For TiGeO4 (F-43m), the change in volume per atom should reach −3.87 %, within 0.20 %. The task is to find the pressure at which this happens. Each run is a WC calculation in ABINIT. The calculations can only be done at 1.5, 3, 4.5 and 6 GPa.

The first run, at 1.5 GPa, gives −1.40 %. A value above the target at the end of the range leaves only one direction open. The run with 3 GPa comes next and gives −2.71 %. The last two runs define a straight line. This line reaches the target at roughly 4.3 GPa. The run at the nearest setting, 4.5 GPa, gives −3.93 %. This is within the tolerance. The search is complete.

All runs are collected in the following table. They appear in the order in which they were done.

| pressure (GPa) | change in volume (%) |
|---|---|
| 1.5 | −1.40 |
| 3 | −2.71 |
| 4.5 | −3.93 |